At which biaxial strain in its plane does the ionisation energy of MnH2O2 (single layer) reach 2.290 eV, within 0.010 eV? This is answered with r2SCAN calculations in VASP. Calculations can be carried out only at the following settings: -1, 0, +1 and +2 %.

At 0 %, the first run gives 2.131 eV.

This is too low, and one run does not show which way to go, so a second run is made at +2 %. It gives 2.289 eV. This meets the target of 2.290 eV within the tolerance, and no further runs are needed after two runs.